Among 12 sheets that contain molybdenum, one with an in-plane Young's modulus of 220 N/m to within 3 N/m was sought. Candidates were calculated one at a time with PBEsol in the unnamed code. Listed below is the mean nearest-neighbour distance for each candidate, as known from earlier calculations.

```
candidate   mean nearest-neighbour distance (Å)
MoTeSe                                    2.575
WMoS4                                     2.393
ZrMoP2Cl2                                 2.456
MoO2                                      2.021
NbMoTe4                                   2.726
Mo4Te4SeS3                                2.514
ReMoTe4                                   2.680
MoTeS                                     2.486
Mo4Te4Se3S                                2.541
WMoTe3S                                   2.549
ZrW2MoSe8                                 2.539
Mo2Te2SeS                                 2.521
```

Among sheets that contain molybdenum, a larger mean nearest-neighbour distance has mostly gone with a lower in-plane Young's modulus in earlier results, and the choice of candidates follows this trend. Calculation starts with WMoS4, which gives 120 N/m. Since the value falls short, a candidate with a smaller mean nearest-neighbour distance comes next. That is MoO2 (2.021 Å), which gives 218 N/m. The search thus ends with this crystal, which meets the target within the tolerance.